# A target longitudinal speed of sound among crystals that contain palladium

The target is a longitudinal speed of sound of 3.162 km/s, within 0.070 km/s, and the candidates are 8 crystals that contain palladium. Calculations with CHGNet 0.3.0 in the chgnet package are run for one of them at a time. The table below lists the known mean atomic mass of each candidate.

| candidate | structure | mean atomic mass (u) |
|---|---|---|
| Co3CuPd4O8 | R-3m | 49.6 |
| CoCu3Pd4O8 | R-3m | 50.2 |
| LaPd3 | Cu3Au type | 114.5 |
| MgPd3 | Cu3Au type | 85.9 |
| CaPd5 | P6/mmm | 95.4 |
| CdPd | WC type | 109.4 |
| Au3Pd | P-6m2 | 174.3 |
| AuPd3 | Cmmm | 129.1 |

Earlier results for crystals that contain palladium show that those with a higher mean atomic mass mostly have a lower longitudinal speed of sound, and this guides the choice.

1. First we calculate CaPd5 and obtain 4.110 km/s.
2. That is too high, so we turn to a crystal with a higher mean atomic mass: AuPd3, whose mean atomic mass is 129.1 u. It gives 3.601 km/s.
3. Too high. The next candidate, Au3Pd (P-6m2), has a higher mean atomic mass of 174.3 u and gives 2.765 km/s.

After three runs, the search ends without a match. Going by the results so far and the rule we used to guide the search, the crystal we want should have a mean atomic mass between 129.1 u and 174.3 u. None of the untried candidates lies in that interval. The closest result was that of Au3Pd (P-6m2), at 2.765 km/s.